**CaC2 (I4/mmm): finding the right thickness of a film with (110) faces for a target minimum direct gap**

What thickness of a film with (110) faces puts the minimum direct gap of CaC2 (I4/mmm) at 3.34 eV? Within 0.02 eV is good enough. We try settings one by one with HSE06@PBE in GPAW. Before these runs, the structures had already been relaxed, using r2SCAN. Runs are possible at 8.1, 10.8, 13.5 and 16.2 Å. That's the full list.

The first run is at 10.8 Å, and it gives 3.11 eV. We're below the target. Which way to move? One run can't say. So we try 16.2 Å, and get 2.89 eV. Wrong way. Other side, then: 8.1 Å. There we get 3.34 eV. This one is within the tolerance. So we are finished. It took three runs.